Our aim is to tune the strain along [110] under uniaxial stress until the minimum direct gap of Ge3N4 (Fd-3m) equals 3.154 eV within 0.030 eV, with every step computed using HSE06 in VASP 6.6.1. The structures used here were not relaxed with the same method but had been relaxed beforehand with PBE. Runs can be made at -1, 0, +1 and +2 %, but not at values in between or beyond these.

A first calculation at 0 % returns 3.210 eV. Because the value exceeds the target and one point alone does not reveal the trend, we add a run at +1 %, which yields 3.069 eV. No available setting reaches the target. The two neighbouring settings 0 % and +1 % bracket 3.154 eV, yet both results miss it by more than the tolerance. Of these, 0 % comes closest with 3.210 eV, and a linear interpolation places the target at about +0.4 %.